This search covers 10 crystals that contain aluminium. The target band gap is 0.548 eV, with a tolerance of 0.100 eV. One candidate at a time is calculated with LDA, using GPAW 26.7.0. The structures used here were not relaxed with the same method. Their relaxation had been done with PBE.

The following table gives one known value per candidate, the mean atomic mass.

\begin{tabular}{lrr}
\hline
candidate & structure & mean atomic mass (u) \\
\hline
RbLaAl2Ge2 & Pmm2 & 71 \\
Al2AgSn2Sb & P-6m2 & 87 \\
AlGa3In2Sb6 & Cm & 100 \\
Al3SbAs2 & Cm & 59 \\
GaAlSb2 & Cm & 85 \\
LaLuAl2O6 & P-3m1 & 46 \\
Al2GaIn3N6 & P3m1 & 46 \\
LuYAl2O6 & R32 & 41 \\
AlInHgO4 & R3m & 58 \\
YScAlN3 & I4mm & 34 \\
\hline
\end{tabular}

Earlier results for crystals that contain aluminium help here. In them, mean atomic mass and band gap mostly move in opposite directions. The choice of candidate follows from this. The first candidate is LaLuAl2O6. Its band gap comes out at 3.116 eV. The value is too high. We therefore choose a crystal with a higher mean atomic mass. That crystal is GaAlSb2, with 85 u. It gives 0.000 eV. Drawing a straight line through the two latest results gives a mean atomic mass of about 78 u. The nearest candidate left is RbLaAl2Ge2, with a mean atomic mass of 71 u. Its result is 0.000 eV. This is below the target. A lower mean atomic mass should help. Al3SbAs2 has a mean atomic mass of 59 u, and its result is 0.500 eV. This value is close enough to 0.548 eV. The search is complete after four runs.